Search over the pressure for MgZnCd2Te4 (Pm), target density 5.240 g/cm³, tolerance 0.030 g/cm³. Method r2SCAN, program VASP. Runs can be set up at 0, 1.5, 3, 4.5 and 6 GPa. Intermediate settings are not possible.

Starting at 4.5 GPa, the result is 5.647 g/cm³. Value too high at this point. Because pressure raises the density, the correction points toward 1.5 GPa. Run at 1.5 GPa: 5.342 g/cm³. A linear estimate gives about 0.5 GPa. Run at 0 GPa, nearest possible: 5.167 g/cm³. Between 0 GPa and 1.5 GPa there is no further setting, and the target 5.240 g/cm³ lies between their results without either being within tolerance. Nearest result: 5.167 g/cm³, from 0 GPa. Estimated crossing by straight line: about 0.6 GPa.

The table gives every run in order of execution.

| pressure (GPa) | density (g/cm³) |
|---|---|
| 4.5 | 5.647 |
| 1.5 | 5.342 |
| 0 | 5.167 |